# Finding the strain along [1-100] under uniaxial stress that gives Si3Ge3N8 (P-6) the wanted minimum direct gap

I need the strain along [1-100] under uniaxial stress at which Si3Ge3N8 (P-6) has a minimum direct gap of 2.917 eV, with a tolerance of 0.010 eV. To find it I ran PBE calculations in CP2K at several settings. All structures used here had already been relaxed with PBEsol. Only the following settings can be run: -1.5, 0, +1.5 and +3 %.

The first run, at 0 %, gives 3.135 eV. This is above the target, but one run alone does not show the trend. The second run, at +3 %, gives 2.911 eV. This value is acceptable, and I stopped the search. By interpolation, the setting for exactly 2.917 eV is close to +2.92 %.